### Which of the crystals of three elements has the target elastic constant C33?

The aim is to find, among 10 crystals of three elements, one whose elastic constant C33 is 351 GPa to within 10 GPa. Each candidate is calculated in turn with optPBE-vdW, using VASP. We already have the mean nearest-neighbour distance for all candidates from earlier calculations. Here they are:

```
candidate,structure,mean nearest-neighbour distance (Å)
AlAuTe2,I-42d,2.703
InCuO2,R-3m,1.950
ZnBeTe2,P3m1,2.529
InCu2Au,P4/mmm,2.791
SiSbTe3,R-3,2.633
SrAgO2,P4/mmm,2.275
InAg2Au,P4/mmm,2.960
CuScO2,R-3m,1.925
Sc2TeSe2,R3m,2.763
InAgO2,R-3m,2.134
```

In earlier results for crystals of three elements, the ones whose mean nearest-neighbour distance is larger mostly have an elastic constant C33 that is lower, so the mean nearest-neighbour distance is a useful guide here.

The search begins with InAgO2. Its elastic constant C33 is 278 GPa.

Too low a value calls for a smaller mean nearest-neighbour distance. The candidate CuScO2, with 1.925 Å, is calculated next and gives 357 GPa.

This is the crystal we were looking for, so the search stops here.